Among 14 crystals that contain nickel, we look for a maximum lasting d-shell moment of 3.413 μB, within 0.040 μB. Calculations with PBEsol+DMFT in w2dynamics handle one candidate at a time. A separate method, r2SCAN, was used to relax the structures first. The DMFT results are for the paramagnetic state at 600 K.

Earlier calculations already give the maximum instantaneous d-shell moment of each candidate. The table below lists them.

```
candidate          max. instantaneous moment of a d shell (μB)
NiPtSi4 (P4/mmm)                                          0.98
Al4Ni3Ag (Cmmm)                                           0.93
TaAl3Ni2 (P4/mmm)                                         0.93
Ba6Ni5S15 (R32)                                           1.08
MnNi3 (I4/mmm)                                            3.61
HfNi2Si2 (I4/mmm)                                         0.96
Al3Ni (Pmmm)                                              0.98
Ba3Ni (Cmmm)                                              0.78
Ni2Pt2SiGe (P4mm)                                         0.96
NiPdO2 (R-3m)                                             1.53
Al3NiIrRu (P3m1)                                          1.35
NiCuPd2Sn4 (C2/m)                                         0.96
Al2NiPt (Heusler)                                         0.93
InNi3 (P6_3/mmc)                                          1.00
```

Earlier results for crystals that contain nickel show a pattern. Those with a larger maximum instantaneous d-shell moment mostly have a larger maximum lasting d-shell moment. That helps steer the search.

We start with Ba6Ni5S15. The calculation gives 0.265 μB. The result is too low. The next pick is MnNi3, with a larger maximum instantaneous d-shell moment of 3.61 μB. It returns 3.431 μB. That result is close enough to the target of 3.413 μB. The search ends with this crystal.